Finding the biaxial strain in the (0001) plane that gives Al4TeSeS2 (P3m1) the wanted mean nearest-neighbour distance

Goal: the biaxial strain in the (0001) plane that brings the mean nearest-neighbour distance of Al4TeSeS2 (P3m1) to 2.4445 Å, within 0.0009 Å. Each run is a calculation with SevenNet-l3i5+D3(BJ) in SevenNet. The calculations can be set up at 0, +0.5, +1 and +1.5 %, and at no other settings.

The first run, at 0 %, gives 2.4421 Å. So far the result is too low. It is known that stretching a crystal usually moves its atoms apart. That points to +1 % as the next setting, and it gives 2.4510 Å. From the last two runs, a linear estimate gives +0.27 %. The closest setting available is +0.5 %, and it gives 2.4465 Å. The target of 2.4445 Å sits between the results for 0 % and +0.5 %, two neighbouring settings, and neither result is close enough. So the search stops here without a match. The closest run is +0.5 %, which gives 2.4465 Å. A straight line between the two results would cross the target at about +0.27 %.

The table below lists all runs described above, in the order in which they were made.

```
strain (%)  mean nearest-neighbour distance (Å)
0                                        2.4421
1                                        2.4510
0.5                                      2.4465
```